Using r2SCAN+rVV10 in the unnamed plane-wave code, we calculate the minimum optical phonon frequency of 9 crystals of space group R3m one after the other until one of them comes within 2.0 cm⁻¹ of 102.3 cm⁻¹. We start from results that are already available. Earlier calculations give the following values of mean nearest-neighbour distance for the candidates.

| candidate | mean nearest-neighbour distance (Å) |
|---|---|
| TaSbC2 | 2.090 |
| Sc2GeS4 | 2.496 |
| Sc2GeSe4 | 2.623 |
| Sc2GeTe4 | 2.842 |
| Bi5Sb3 | 3.002 |
| In2GeTe4 | 2.889 |
| VSbC2 | 1.996 |
| GeSb2Te2S2 | 2.815 |
| Ga2TeSe | 2.497 |

In crystals of space group R3m, as earlier results show, the minimum optical phonon frequency mostly decreases as the mean nearest-neighbour distance becomes larger. This served as our guide in the search.

We start with Sc2GeS4, which gives 34.5 cm⁻¹.

To bring the value up, we take VSbC2, which has a smaller mean nearest-neighbour distance (1.996 Å). This gives 103.2 cm⁻¹.

This crystal therefore meets the requirement, which completes the search after two runs.